### Finding the biaxial strain in the (001) plane that gives Ge6Te5S (P1) a chosen band gap

This search looks for the biaxial strain in the (001) plane that gives Ge6Te5S (P1) a band gap of 0.35 eV. The tolerance is 0.01 eV. Each run uses PW91 in SIESTA 5.4.2. The structures used here come from an earlier relaxation with PBEsol. Settings are fixed in advance. They are 0, +0.5, +1 and +1.5 %, and runs are possible at these only.

At +0.5 %, the first calculation gives 0.45 eV. The result lies above the target. A second setting is needed to see the trend. At +1.5 %, the value is 0.35 eV. The target is met. The search ends here, after two runs.